At which shear strain between [0001] and [1-100] does LaSc2RuO6 (R3) reach a mean nearest-neighbour distance of 2.0799 Å, within 0.0007 Å? We determine this by PET-OMat-S calculations with UPET 0.3.1. Keep in mind that calculations are possible at 0, +2.25, +4.5 and +6.75 % and at no other settings.

At 0 %, the first calculation gives 2.0886 Å.

Because the opening run was made at an extreme setting and already gave a value that is too high, the search can only move in one direction. We continue with +2.25 %, which yields 2.0849 Å.

A straight line through the last two runs reaches the target at about +5.3 %. The nearest available setting is +4.5 %, which gives 2.0817 Å.

From a linear estimate through the two most recent runs, the target should lie at about +5.8 %. The next run is at +6.75 %, the nearest available setting, and gives 2.0784 Å.

Result of the search: no setting found. Neighbouring settings +4.5 % and +6.75 % give values on either side of the target of 2.0799 Å, and both are outside the tolerance. Closest setting: +6.75 %, at 2.0784 Å. Linear estimate for the target: about +5.7 %.